The task was to find the strain along [010] under uniaxial stress that brought the volume per atom of Sc3AlO6 (Cm) to 11.29 Å³, within 0.01 Å³. Calculations were done with rigid-ion Morse in LAMMPS. The available runs covered -1.6, -0.8, 0, +0.8 and +1.6 % and no other settings.

The first run, at +0.8 %, gave 11.45 Å³. -0.8 % came next and gave 11.35 Å³. It was chosen because the value had been too high and stretching a crystal usually gives it more volume. From a straight line through the last two points, the target lay at about -1.76 %. The run at -1.6 %, the nearest setting, gave 11.29 Å³. The value was within the tolerance, which ended the search.